The aim is the share of Cu replaced by Ag at which AlCu5 (P2/m) has a density of 8.61 g/cm³ (tolerance 0.07 g/cm³). Runs were done with PBE in VASP 6.6.1. The setting can only take the values 0, 20, 60, 80 and 100 %.

At 20 % the result is 7.98 g/cm³. That is too low, and one run does not show which direction helps, so I ran 60 % as well: 8.57 g/cm³. This meets the target within the tolerance. Total: two runs.